Among 15 crystals of two elements, the one with a Fermi velocity of 6.8 ×10⁵ m/s, within 0.2 ×10⁵ m/s, was sought by calculating one candidate after another with r2SCAN+SOC in VASP 6.6.1.

Known values of the mean atomic mass for all candidates are collected in the following table.

```
candidate           mean atomic mass (u)
Li3Cd (Fm-3m)                       33.3
Li3Au (Fm-3m)                       54.4
AlRu (CsCl type)                    64.0
YRh (CsCl type)                     95.9
AuBr (rock salt)                   138.4
ZrN (rock salt)                     52.6
Au3Pt (Cu3Au type)                 196.5
GaRh (CsCl type)                    86.3
AgRu (CsCl type)                   104.5
YPt3 (Cu3Au type)                  168.5
ScAl3 (Cu3Au type)                  31.5
ScAg (CsCl type)                    76.4
Li3Pt (Fm-3m)                       54.0
Pd3Pt (Cu3Au type)                 128.6
MgHf (R-3m)                        101.4
```

For crystals of two elements, previous results indicate that the Fermi velocity is mostly lower when the mean atomic mass is higher, and the search made use of this.

The search begins with GaRh, which gives a Fermi velocity of 4.9 ×10⁵ m/s.

To raise the value, the search moves to a lower mean atomic mass and takes ZrN (52.6 u), which gives 10.4 ×10⁵ m/s.

From a straight line through the last two results, the target should lie at a mean atomic mass of about 74.7 u. Among the remaining crystals, ScAg, at 76.4 u, is closest and gives 5.2 ×10⁵ m/s.

A linear estimate based on the last two results suggests a mean atomic mass of about 69.1 u. The nearest remaining candidate is AlRu, at 64.0 u, with a result of 5.7 ×10⁵ m/s.

The value is too low, which points to a crystal with a lower mean atomic mass, and Li3Pt, whose mean atomic mass is 54.0 u, yields 6.7 ×10⁵ m/s.

This is the crystal that was sought, and the search ends here.